The aim here is a minimum direct gap of 1.32 eV for CdPbSeS (R3m), accurate to 0.01 eV, and the setting to vary is the biaxial strain in the (0001) plane. All runs use HSE06 in PySCF 2.15.1. For the structures themselves we relied on a previous relaxation with PBEsol. The calculations are limited to a fixed set of settings, namely -0.8, 0, +0.8 and +1.6 %, and no values in between are available.

The first run, at 0 %, gives 1.43 eV.

The result lies above the target, and one run alone does not tell us the direction. At +1.6 % we get 1.32 eV. With this the target of 1.32 eV is reached within the tolerance, and the search ends after two runs.